The volume per atom of SrTiO3 (cubic perovskite) should come to 11.39 Å³, within 0.03 Å³. The biaxial strain in the (111) plane that achieves this is sought with LDA in Quantum ESPRESSO 7.5. The available settings are -3, -2, -1 and 0 %, and nothing in between can be run.

Run one: -2 %, giving 11.19 Å³. Current value: too low. It is known that stretching a crystal usually gives it more volume. Accordingly, -1 % comes next and gives 11.33 Å³. The last step went the right way but not far enough. Next comes 0 %, further on. It gives 11.48 Å³. Between -1 % and 0 %, two neighbouring settings, the result passes 11.39 Å³. Neither is close enough. -1 % is nearest, with 11.33 Å³. By a straight line, the target would be reached at about -0.6 %.